Choice of biaxial strain in the (001) plane for a set volume per atom of SiPbO3 (cubic perovskite)

This entry seeks the biaxial strain in the (001) plane at which SiPbO3 (cubic perovskite) has a volume per atom of 9.94 Å³. A deviation of 0.02 Å³ is accepted. The runs use PBEsol in VASP. Only the settings -4.5, -3, -1.5 and 0 % are available for runs.

Run one is at 0 %. It gives 10.18 Å³.

The value so far is too high. It is known that stretching a crystal usually gives it more volume. The next setting is chosen on the side this points to. That setting is −3 %. It gives 9.95 Å³. This value counts as a match for the target of 9.94 Å³. The search ends here.